The task is to find the pressure that brings the lattice parameter a of ZrPbSeO2 (P4/mmm) to 4.1598 Å, within 0.0070 Å. Each run is a calculation with MACE-MPA-0 in MACE 0.3.16. The calculations are limited to the settings 0, 5, 10, 15 and 20 GPa.

A first calculation at 0 GPa yields 4.2025 Å. The value so far is too high. We know that pressure usually shortens the lattice parameters. This tells us which side to search. The next setting is 5 GPa, and it gives 4.1594 Å. This lies within the tolerance, so we are done.